# Finding the share of Sb replaced by P that gives Al5Sb4As (Cm) a desired density

At which share of Sb replaced by P does the density of Al5Sb4As (Cm) come to 3.70 g/cm³, within a tolerance of 0.08 g/cm³? To answer this, a series of PET-OMAD-S calculations was run in UPET. Calculations are available only at 0, 37.5, 62.5, 75 and 100 %, so the answer can be given only in terms of these settings.

At 100 %, the initial run produces 2.65 g/cm³.
With the first run at one end of the range producing a value that was too low, only settings lying on one side were left to examine. Of these, 62.5 % came next, and the result was 3.35 g/cm³.
A straight line through the last two runs reaches the target at about 44 %. The nearest available setting is 37.5 %, which gives 3.73 g/cm³.
This falls within the tolerance around the target of 3.70 g/cm³, so the search closes after three runs.